The aim is to find, among 13 crystals that contain germanium, one whose band gap comes to 1.96 eV, within 0.10 eV. I ran r2SCAN+rVV10 in the unnamed code for one candidate at a time. The mean atomic mass of each candidate was already known. I list it below.

| candidate | mean atomic mass (u) |
|---|---|
| Hf2Ge (I4/mcm) | 143 |
| FeGe2 (I4/mcm) | 67 |
| FeGe (P6/mmm) | 64 |
| HgGeCl4 (I-4) | 69 |
| MgGeN2 (Pna2_1) | 31 |
| GeTe (Fm-3m) | 100 |
| Ge2Sb2Te5 (Cm) | 114 |
| Ga2GeO4 (P-42m) | 39 |
| GeSe (GeS type) | 76 |
| GeO2 (rutile) | 35 |
| GeRh (Pnma) | 88 |
| GeS2 (I-42d) | 46 |
| Fe3Ge (Pm-3m) | 60 |

The choice of candidates follows earlier results for crystals that contain germanium: there, those whose mean atomic mass is higher mostly have a band gap that is smaller. First I calculated MgGeN2 and got 3.34 eV. To bring the value down, I turned to a crystal with a higher mean atomic mass. That was HgGeCl4, at 69 u, which gave 1.97 eV. HgGeCl4 gives 1.97 eV, close enough to 1.96 eV. In total I needed two runs.